Biaxial strain in the (001) plane as a control on the mean nearest-neighbour distance of NbRuO4 (Cmmm)

At which biaxial strain in the (001) plane does the mean nearest-neighbour distance of NbRuO4 (Cmmm) reach 1.9881 Å, within 0.0005 Å? We answer this with PBEsol calculations in Quantum ESPRESSO. The calculations can be set up for the following settings and no others: -1, 0, +1 and +2 %.

The first run, at 0 %, gives 1.9973 Å. It is known that stretching a crystal usually moves its atoms apart. The value so far is too high, so the next run uses −1 %, with a result of 1.9881 Å. With 1.9881 Å at −1 %, the target of 1.9881 Å is met after two runs.